### Crystals that contain zirconium: screening for a target band gap

This report follows a search among 13 crystals that contain zirconium. The target is a band gap of 1.771 eV within 0.200 eV, and we calculate each candidate with TASK in GPAW. We relax the crystal structures with PBEsol before these calculations. We already know the mean atomic mass of all candidates, as the following table shows.

```
candidate          structure  mean atomic mass (u)
ZrS2                P4_2/nmc                  51.8
Ba2ZrO4               I4/mmm                  61.4
Ba3ZrTi2O9             P-3m1                  49.5
ZrO2                P4_2/nmc                  41.1
ZrHfZn2O6                 R3                  49.6
ZrCoSb          half-Heusler                  90.6
SrZrO3      cubic perovskite                  45.4
ZrCoAs          half-Heusler                  75.0
ZrNiSn          half-Heusler                  89.5
ZrCoBi          half-Heusler                 119.7
ZrTiPb2O6              Fm-3m                  64.9
ZrTiSn2O6               I4mm                  47.3
ZrSiGeSnO8                Pm                  36.6
```

The choice follows a trend from earlier results for crystals that contain zirconium: where the mean atomic mass is higher, the band gap is mostly smaller.

The first candidate is Ba2ZrO4, and its band gap comes out at 4.235 eV.

The result is too high, so we move to a crystal with a higher mean atomic mass: ZrNiSn, with 89.5 u. It gives 0.722 eV.

A linear estimate from the last two results suggests a mean atomic mass of roughly 81.1 u. The closest remaining candidate is ZrCoAs, with 75.0 u, whose calculation yielded 1.531 eV.

The linear estimate through the last two points is a mean atomic mass of 70.7 u. The nearest candidate still open is ZrTiPb2O6, with 64.9 u. The result is 3.269 eV.

After four runs, the search stops here. The results point to a mean atomic mass between 64.9 u and 75.0 u for the wanted crystal, yet no untried candidate lies in that interval. The nearest value comes from ZrCoAs, with 1.531 eV.